Using r2SCAN+D3(BJ) in GPAW 26.7.0, we search for the share of F replaced by H at which the transverse speed of sound of NaF (rock salt) equals 3.765 km/s, give or take 0.020 km/s. Calculations are available only at 0, 25, 50, 75 and 100 %, so the answer has to be one of these settings.

The search opens with a run at 0 %, which gives 3.555 km/s. Too low at the outermost setting: the remaining candidates all lie on one side. Moving to 25 %, we obtain 3.603 km/s. Still short of the target, we push on to 75 %, where the result is 3.766 km/s. We have thus reached 3.765 km/s within the tolerance, and the search finishes here.

For reference, the table below gathers all the runs, in the order in which they were made.

\begin{tabular}{lr}
\hline
share replaced (\%) & transverse speed of sound (km/s) \\
\hline
0 & 3.555 \\
25 & 3.603 \\
75 & 3.766 \\
\hline
\end{tabular}